Calculations with PET-MAD-S 1.6 in UPET 0.3.1 are performed on one candidate at a time to find which of 12 crystals that contain bismuth has a bulk modulus of 46 GPa, within 4 GPa. For each candidate, the volume per atom obtained in earlier calculations is given in the table below.

| candidate | volume per atom (Å³) |
|---|---|
| MgSnBi2 (R3m) | 37.45 |
| SrCaBi (Imm2) | 36.19 |
| OsBiP (Pmn2_1) | 19.33 |
| Au2Bi (cubic Laves) | 21.64 |
| CdSnBiSb (R3m) | 36.75 |
| AlWBi (I4mm) | 18.67 |
| LaBi (NiAs type) | 37.63 |
| Bi2TeO2 (I4/mmm) | 20.32 |
| Sr3BiN (Pm-3m) | 28.46 |
| Cs4Ag2BiSb (Amm2) | 42.91 |
| GaInBi2 (R-3m) | 28.38 |
| SnBiSbTe4 (C2/m) | 32.39 |

In earlier results for crystals that contain bismuth, crystals with a larger volume per atom were mostly found to have a lower bulk modulus, and this was taken into account in choosing the next candidate.

The search is begun with CdSnBiSb, giving 36 GPa.

This result is too low, so a crystal with a smaller volume per atom is taken next: SrCaBi, with a volume per atom of 36.19 Å³. It gives 29 GPa.

The rule of thumb is not borne out by SrCaBi, whose result lies further from the target. Factors other than the volume per atom are evidently involved, and further candidates are calculated. To raise the result, a crystal with a smaller volume per atom is selected: SnBiSbTe4 (32.39 Å³). Its calculation yields 40 GPa.

From a straight line through the last two points, the target is expected near a volume per atom of 30.32 Å³. Among those remaining, Sr3BiN (28.46 Å³) is nearest, and its calculation gives 45 GPa.

This crystal is therefore the one that was sought, and the search was concluded after four runs.